Finding the strain along [0001] under uniaxial stress that gives Al2GaAs2P (P3m1) a chosen mean nearest-neighbour distance

For Al2GaAs2P (P3m1), the question is which strain along [0001] under uniaxial stress brings the mean nearest-neighbour distance to 2.4287 Å, within 0.0009 Å. Runs with PBE in VASP settle it. For this question the available settings are -1.5, -0.75, 0, +0.75 and +1.5 %, and the answer must be drawn from among them.

Starting at 0 %, we find 2.4332 Å. The value so far is too high. Since stretching a crystal usually moves its atoms apart, the next setting lies on the side that corrects this, and it is −1.5 %. It gives 2.4238 Å. A straight line through the last two points meets the target at about −0.72 %. The nearest available setting, −0.75 %, yields 2.4290 Å. With this result inside the tolerance, the search is complete. It took three runs.